**Searching crystals that contain sodium for a given minimum direct gap**

Among 13 crystals that contain sodium, we seek a minimum direct gap of 2.75 eV, allowing a deviation of 0.20 eV. Calculations with mBJ in VASP 6.6.1 proceed one candidate at a time. The geometries rest on PBEsol, with which we relax each crystal before the calculations reported here. For every candidate the mean atomic mass is already known. The table gives it.

```
candidate	mean atomic mass (u)
CsNaNiF6 (F-43m)	36.51
Na2ZnSe2 (Ibam)	53.86
Na2InH4ClO4 (P4/nmm)	22.02
Na2ScH4ClO4 (P4/nmm)	16.20
NaNb2CuO6 (R3)	36.83
NaBiS2 (R-3m)	74.02
NaLiAs2Se4 (Cm)	61.96
RbNaI2O8 (R-3m)	40.85
Na3Ca2Cl7 (I4/mmm)	33.11
Na6AsPSe8 (P-4)	54.73
Na3AsSe3 (P2_13)	54.40
NaH2N (Fddd)	9.75
NaLiHfMoO6 (R3)	40.04
```

The choice of the next candidate follows a trend seen in earlier results for crystals that contain sodium: a higher mean atomic mass mostly comes with a smaller minimum direct gap. The search starts with NaLiHfMoO6. Its minimum direct gap is 3.02 eV. This result is too high, so we turn to a crystal with a higher mean atomic mass: RbNaI2O8, whose mean atomic mass is 40.85 u. It gives 4.97 eV. Contrary to the rule of thumb, RbNaI2O8 takes us further from the target. The mean atomic mass alone does not decide the outcome, and the search goes on. We are above the target and move to NaLiAs2Se4, whose mean atomic mass of 61.96 u is higher. This gives 0.74 eV. Drawing a straight line through the two latest results, we expect the target at a mean atomic mass of roughly 51.93 u. Na2ZnSe2, with 53.86 u, lies nearest among the rest. It yields 3.72 eV. The last two results, joined by a straight line, point to a mean atomic mass of about 56.50 u. Of the candidates left, Na6AsPSe8 (54.73 u) comes closest, and its calculation returns 1.48 eV. This result is too low, so we turn to a crystal with a lower mean atomic mass: Na3AsSe3, whose mean atomic mass is 54.40 u. It gives 2.72 eV. The result meets the target of 2.75 eV, so this crystal is the one sought.